## Search over biaxial strain in the (10-10) plane for a target mean nearest-neighbour distance of Ga3AlN4 (P3m1)

It is to be determined at which biaxial strain in the (10-10) plane the mean nearest-neighbour distance of Ga3AlN4 (P3m1) is 1.9331 Å, with a tolerance of 0.0020 Å. PBEsol calculations in VASP are used for this. The runs are limited to -2.4, -1.2, 0, +1.2 and +2.4 %, and no other settings can be calculated.

A first run was made at 0 %, giving 1.9244 Å. Because stretching a crystal usually moves its atoms apart, a value that is too low indicates on which side the next setting should lie. The run is therefore made with +2.4 %. It gives 1.9384 Å. According to a straight line through the last two points, the target lies at about +1.5 %. A run at the nearest setting, +1.2 %, yielded 1.9319 Å. The search was completed after three runs: +1.2 % gives 1.9319 Å, which meets the target.